**Finding the strain along [001] under uniaxial stress at which BaTiSnPbO6 (F-43m) reaches a set minimum direct gap**

Which strain along [001] under uniaxial stress brings the minimum direct gap of BaTiSnPbO6 (F-43m) to 2.758 eV, within 0.007 eV? Calculations with PBE, done in Quantum ESPRESSO 7.5, settle this. Calculations can be done at -2.4, -1.2, 0, +1.2 and +2.4 % and at no other setting.

Run 1 is at 0 %. It gives 2.736 eV. The result lies below the target. A second run at -1.2 % is needed to find the direction. It gives 2.771 eV. No setting meets the tolerance. The neighbouring settings -1.2 % and 0 % give results on either side of 2.758 eV. Neither is close enough. The closest is -1.2 %, with 2.771 eV. A straight line between the two results reaches 2.758 eV at about -0.8 %.